Using VASP with PBEsol, we search for the share of O replaced by S that brings the band gap of BPO4 (I-4) to 2.531 eV within 0.040 eV. The accessible settings are restricted to 0, 25, 50, 75 and 100 %.

We start at 50 % and obtain 2.626 eV. The value is too high. To learn which way to move, a second run at 0 % is made, giving 7.307 eV. The last step went the wrong way, so 75 %, on the other side, is next. It gives 2.538 eV. This value falls inside the tolerance, which concludes the search.